At which share of P replaced by As does the lattice parameter a of Al2In2SbP3 (Amm2) equal 4.2024 Å, within 0.0060 Å? The question is answered by PBEsol calculations in VASP. The admissible settings for a run are limited to 0, 33.3, 66.7 and 100 %.

The search begins at 33.3 %, where the result is 4.1692 Å. Since the value is too low and its dependence on the setting is not yet known, a further run is made at 100 %. It gives 4.2489 Å. A linear estimate from the last two runs places the target near 61 %. The closest available setting is 66.7 %, which gives 4.2015 Å. As this is within the tolerance of the target value, no further runs were made. The search required three runs.

All calculations described above are summarized below in chronological order.

\begin{tabular}{lr}
\hline
share replaced (\%) & a (Å) \\
\hline
33.3 & 4.1692 \\
100 & 4.2489 \\
66.7 & 4.2015 \\
\hline
\end{tabular}